The question considered is which pressure brings the volume per atom of MgCu2 (cubic Laves) to 13.726 Å³, with a tolerance of 0.080 Å³. It is answered by SevenNet-0 calculations in SevenNet 0.13.0. The search is restricted to the computed settings, namely 0, 5, 10 and 15 GPa.

Starting at 0 GPa, the value obtained is 14.442 Å³. As pressure lowers the volume per atom, and the value obtained so far was too high, the search continued with 10 GPa. The result was 13.214 Å³. From the last two points, a linear estimate puts the target at roughly 5.8 GPa. The nearest setting is 5 GPa, where the result is 13.755 Å³. With this result the target of 13.726 Å³ is met within the tolerance, and the search ends.